Target mean nearest-neighbour distance of NaO (P-62m): search over the biaxial strain in the (11-20) plane

This search seeks the biaxial strain in the (11-20) plane for which the mean nearest-neighbour distance of NaO (P-62m) equals 1.9640 Å within 0.0004 Å. All runs are MACE-MPA-0 calculations in MACE 0.3.16. Only the settings -2.4, -1.6, -0.8 and 0 % are available for calculation.

The first run, at 0 %, gives 1.9730 Å. The search has so far given a value that is too high. We used the fact that stretching a crystal usually moves its atoms apart to choose the next setting. That setting is -1.6 %. The result is 1.9674 Å. A linear estimate from the last two runs places the target near -2.57 %. The run at -2.4 %, the nearest available setting, gives 1.9642 Å. The deviation from 1.9640 Å is within the tolerance. In total, the search took three runs.